At what pressure does the volume per atom of Ga2BiAs (P-4m2) reach 21.9 Å³, to within 0.1 Å³? We answer this with calculations using r2SCAN in VASP. The set of available settings is limited to 0, 0.5, 1, 1.5 and 2 GPa.

Starting at 1.5 GPa, we obtain 22.1 Å³. Our value is too high. It is known that pressure lowers the volume per atom, so the search continues with 2 GPa. This gives 21.9 Å³. As this falls within the tolerance, we stop the search, having made two runs in total.